A crystal with a minimum direct gap of 6.436 eV, within a tolerance of 0.200 eV, is sought among 10 crystals of space group Cm. Calculations are performed one crystal at a time, with PBE0 in the unnamed code. These calculations start from structures relaxed with a different method, PBEsol.

The mean atomic mass of each candidate is already known and is listed below.

\begin{tabular}{lr}
\hline
candidate & mean atomic mass (u) \\
\hline
YSc2GaSiO8 & 31.12 \\
Mg2ZnHgS4 & 55.35 \\
Zr3Ti2Pb5O15 & 65.82 \\
ZnCd2HgS4 & 77.38 \\
Sn3Pb3SeS5 & 101.42 \\
Sc2GaInSiO8 & 33.12 \\
Sc2AlGaSiO8 & 26.36 \\
Sc2Al3BN6 & 22.14 \\
ScInN2 & 46.95 \\
YSc2Al3N6 & 28.65 \\
\hline
\end{tabular}

Earlier results for crystals of space group Cm show that those with a higher mean atomic mass mostly have a smaller minimum direct gap. This is used to guide the choice of candidates.

1. The search begins with Sc2GaInSiO8, giving 5.651 eV.
2. Being below the target, the result points to a lower mean atomic mass. For Sc2AlGaSiO8 (mean atomic mass 26.36 u), the calculation gave 6.425 eV.

This is within the tolerance of the target, so this crystal is the one sought, and the search was ended after two runs.